Finding a chosen longitudinal speed of sound among crystals of the Cu3Au type

Goal: among 10 crystals of the Cu3Au type, find one with a longitudinal speed of sound of 4.16 km/s (tolerance 0.09 km/s). Each candidate is calculated separately in UPET at the PET-OMAD-S level.

Known volume per atom values for the candidates, from earlier calculations:

```
candidate  volume per atom (Å³)
CuAg3                      15.4
LaY3                       31.9
TiPd3                      14.5
LiCu3                      11.4
TaIr3                      14.6
NaGe3                      18.7
Cu3Ir                      12.1
LaTl3                      27.7
Au3Rh                      16.0
Pd3Ru                      14.2
```

Guide for the choice: in earlier results for crystals of the Cu3Au type, a larger volume per atom mostly comes with a lower longitudinal speed of sound.

The first calculation, for Cu3Ir, gives 4.62 km/s.

The result is above target. Next comes CuAg3, whose volume per atom is larger at 15.4 Å³, and it gives 4.11 km/s.

CuAg3 meets the target with 4.11 km/s, after two runs.